# Control of the volume per atom of HfTiSi4 (Amm2) by way of the biaxial strain in the (001) plane

The aim is to find the biaxial strain in the (001) plane at which HfTiSi4 (Amm2) has a volume per atom of 16.0 Å³, to within 0.1 Å³. Each run uses PBE in VASP. Only the settings -3, -1.5, 0, +1.5 and +3 % can be computed.

The search begins at +1.5 %, which gives 15.7 Å³. So far the result is too low. It is known that stretching a crystal usually gives it more volume. The search therefore moves to +3 %, which gives 16.0 Å³. At +3 %, with 16.0 Å³, the target of 16.0 Å³ is met after two runs.